**Setting the minimum direct gap of Si7SnC8 (Cm): a search over biaxial strain in the (001) plane**

Search over biaxial strain in the (001) plane for Si7SnC8 (Cm). Goal: minimum direct gap 1.067 eV ± 0.010 eV. Each run uses PBEsol in VASP 6.6.1. Runs are available only at -1, -0.5, 0, +0.5 and +1 %.

The first run, at 0 %, gives 1.204 eV. This is above the target. To find which way to go, a second run follows at −0.5 %. It gives 1.141 eV. The last two runs, joined by a straight line, put the target near −1.09 %. The run at −1 %, the closest setting available, gives 1.073 eV. The target is 1.067 eV, and this result is within tolerance. The search ends after three runs.